The question was which of 8 crystals that contain potassium reaches a maximum zone-centre phonon frequency without LO shift of 889.74 cm⁻¹ within 30.00 cm⁻¹, and we answered it by calculating one candidate at a time with PBEsol in the unnamed plane-wave code.

The volume per atom of every candidate is available from earlier calculations and is collected here.

```
candidate  structure  volume per atom (Å³)
K2TaNbO6       Fm-3m                 12.67
KLuTe2          R-3m                 33.16
KAlO2       P4_12_12                 14.61
K2BiSbO4          C2                 18.60
K2TaNbO6          Cm                 12.74
KIO3            P6_3                 24.45
KDyTe2          R-3m                 34.41
K2TaNbO6      P4/mmm                 12.67
```

Earlier results for crystals that contain potassium show that those with a larger volume per atom mostly have a lower maximum zone-centre phonon frequency without LO shift, which guides the choice among these candidates. The search began with K2TaNbO6 (Cm), with a result of 824.10 cm⁻¹. As this falls short of the target, we moved to K2TaNbO6 (Fm-3m), a crystal with a smaller volume per atom (12.67 Å³), which gives 898.88 cm⁻¹. This is within the tolerance, so the crystal sought has been found after two runs.